Using the unnamed code with PBEsol, we locate the biaxial strain in the (001) plane at which AlRu (CsCl type) reaches a Fermi velocity of 5.54 ×10⁵ m/s to within 0.01 ×10⁵ m/s. The available settings are limited to 0, +0.8, +1.6 and +2.4 %.

Our starting point is 0 %, with a result of 5.60 ×10⁵ m/s. The result at the extreme setting exceeds the target, which leaves settings on a single side. Of these, +1.6 % is the next to run, and it returns 5.50 ×10⁵ m/s.

From a straight line through the two most recent runs, the target lies at roughly +0.96 %. At +0.8 %, the closest available setting, we find 5.54 ×10⁵ m/s. This value is within the tolerance, which ends the search.